# Screening crystals that contain nitrogen by effective electron mass

Among 9 crystals that contain nitrogen, the target is an effective electron mass of 0.47 mₑ to within 0.02 mₑ. Calculations use r2SCAN in the unnamed code and treat one candidate at a time. Before the property calculations, each structure was relaxed with PBEsol.

The candidates and their band gaps, as obtained in earlier calculations, are as follows.

| candidate | structure | band gap (eV) |
|---|---|---|
| Sn3N4 | P31c | 0.700 |
| GaInC3N6 | R3c | 2.478 |
| MgZn3Si4N8 | P1 | 3.979 |
| Sc3GaIn2N6 | P3m1 | 1.259 |
| Sn3N4 | I-43d | 0.629 |
| Si4GeSnN8 | Pm | 3.256 |
| GeSn5N8 | Pm | 0.669 |
| Sn2CN4 | Pm | 0.336 |
| ScInN2 | R-3m | 2.314 |

Earlier results for crystals that contain nitrogen show that those with a larger band gap mostly have a larger effective electron mass. This guides the choice of candidates.

1. First, Sn3N4 (P31c) is calculated. Its effective electron mass is 0.12 mₑ.
2. To bring the value up, GaInC3N6 is chosen for its larger band gap of 2.478 eV. It yields 0.88 mₑ.
3. Joining the last two results by a straight line gives a band gap of roughly 1.519 eV. Among those left, Sc3GaIn2N6 is nearest at 1.259 eV. It yields 0.28 mₑ.
4. Since the value is below the target, the next candidate has a larger band gap: ScInN2 at 2.314 eV, giving 0.73 mₑ.

After four runs, the search ends without a match. The results and the guiding rule place the required band gap between 1.259 eV and 2.314 eV, but no untried candidate falls in that interval. The nearest value came from Sc3GaIn2N6, with 0.28 mₑ.